I searched 12 crystals of space group R-3 for a volume per atom of 21.718 Å³, allowing 0.500 Å³ either way, calculating one candidate at a time with PET-OMat-S in UPET. For all candidates the mean atomic mass was known beforehand, as listed here.

| candidate | mean atomic mass (u) |
|---|---|
| Ge | 73 |
| Ga2S3 | 47 |
| ZrV6N7 | 35 |
| MgTiSe3 | 62 |
| Cr2Te3 | 97 |
| Zr3SnO8 | 43 |
| La2ScAlO6 | 45 |
| TaV6N7 | 42 |
| LiAsF6 | 24 |
| CaMnO3 | 29 |
| ZnSiCl6 | 38 |
| Li16Nb2N8O | 16 |

Among crystals of space group R-3, the earlier calculations mostly pair a higher mean atomic mass with a larger volume per atom. I applied this rule only to crystals of space group R-3 when choosing the next candidate.

The search began with TaV6N7, which gave a volume per atom of 9.170 Å³.

That is too low, so I moved to a crystal with a higher mean atomic mass: Cr2Te3, at 97 u. It gave 25.339 Å³.

Too high. I picked Ge next, with a lower mean atomic mass of 73 u, and obtained 21.679 Å³.

That matches the target of 21.718 Å³ within the tolerance, which makes this crystal the one sought. The search took three runs.